# Finding a crystal with the wanted elastic constant C11 among crystals of space group P3m1

The goal is an elastic constant C11 of 100 GPa, within 10 GPa, among 13 crystals of space group P3m1. We calculate candidates one by one with MACE-MPA-0 in MACE.

We start from the volume per atom of each candidate, which earlier calculations provide. These values appear in the table below.

```json
[
  {"candidate": "MgHgS2", "volume per atom (Å³)": 25.140},
  {"candidate": "Mg3SiSe", "volume per atom (Å³)": 22.627},
  {"candidate": "CaBeSeS", "volume per atom (Å³)": 23.962},
  {"candidate": "ZrSi5SnC5", "volume per atom (Å³)": 13.153},
  {"candidate": "Si3Ge2Sn", "volume per atom (Å³)": 23.526},
  {"candidate": "VCrWN3", "volume per atom (Å³)": 9.030},
  {"candidate": "NbVC", "volume per atom (Å³)": 12.587},
  {"candidate": "Co3Cu2Ru", "volume per atom (Å³)": 11.861},
  {"candidate": "BaZn2AsP", "volume per atom (Å³)": 23.739},
  {"candidate": "CrCoAsP", "volume per atom (Å³)": 13.337},
  {"candidate": "Al8Sb3As3P2", "volume per atom (Å³)": 24.854},
  {"candidate": "Cu5AuI6", "volume per atom (Å³)": 29.150},
  {"candidate": "InCoNi2Sb", "volume per atom (Å³)": 15.725}
]
```

Earlier results for crystals of space group P3m1 show that those with a larger volume per atom mostly have a lower elastic constant C11. We use this to guide the choice.

First comes Si3Ge2Sn, with a result of 115 GPa. Since the value is too high, we try CaBeSeS, which has a larger volume per atom (23.962 Å³). It gives 49 GPa. We need a higher result, so we take BaZn2AsP, with a smaller volume per atom of 23.739 Å³. The calculation gives 101 GPa. This is the crystal we look for, and no further candidates are needed.